# Worked example: a target volume per atom among crystals that contain calcium

Task: search 11 crystals that contain calcium for a volume per atom of 34.277 Å³ within 1.000 Å³, running PBE in VASP for one candidate at a time. Known beforehand is the mean atomic mass of every candidate:

| candidate | structure | mean atomic mass (u) |
|---|---|---|
| RbCaCo4P4 | P4/mmm | 49 |
| CaSO4 | Pmn2_1 | 23 |
| Ca3MnAl9Si5 | P-62m | 31 |
| Na2CaIN | P4/mmm | 45 |
| CaLa | P4/mmm | 89 |
| CaPbTe2 | P4/mmm | 126 |
| Sr5Ca3 | I4/mmm | 70 |
| Ca3SiGe5 | R3 | 57 |
| Na3CaYSe4 | P-43m | 57 |
| Ca2V2O5 | Pbam | 29 |
| CaMgI2F2 | R-3m | 59 |

For crystals that contain calcium, earlier results show that those with a higher mean atomic mass mostly have a larger volume per atom, so the choice follows mean atomic mass.

First, Na3CaYSe4. Its volume per atom comes out as 31.356 Å³. Since the value is too low, CaMgI2F2 follows, its mean atomic mass being higher at 59 u. It yields 33.848 Å³. This is the one looked for. It agrees with 34.277 Å³ within the tolerance.